We have 10 crystals of three elements and want one whose minimum direct gap is 1.086 eV, give or take 0.050 eV. The minimum direct gap is calculated with r2SCAN in the unnamed plane-wave code, one candidate at a time.

From previous calculations we know the volume per atom for every candidate. Here they are:

| candidate | volume per atom (Å³) |
|---|---|
| Y2Zr2O7 (Fd-3m) | 13.1 |
| SnSiO4 (P2) | 13.9 |
| ScIn3O6 (R3) | 12.5 |
| Al2SbAs (P-4m2) | 26.0 |
| ScGaO3 (Pmn2_1) | 11.1 |
| HfSi4C5 (I-4) | 11.3 |
| Zn2SeS (Pmn2_1) | 21.1 |
| Ba3Y2O6 (I4/mmm) | 18.7 |
| Zn2SiO4 (Pbam) | 9.1 |
| Mg3Zn2O5 (C2/m) | 9.5 |

We lean on earlier results for crystals of three elements, in which a larger volume per atom mostly goes together with a smaller minimum direct gap. First up is HfSi4C5, with a minimum direct gap of 2.270 eV. The value is too high, so we went for Ba3Y2O6, which has a larger volume per atom of 18.7 Å³. It gives 2.995 eV. The result for Ba3Y2O6 moved away from the target, against the rule of thumb, so the volume per atom is not all that matters. We carry on with the search. To bring the value down to the target, we chose a crystal with a larger volume per atom, namely Al2SbAs at 26.0 Å³. The result is 1.079 eV. That matches the target of 1.086 eV, so this crystal is our answer and the search is done.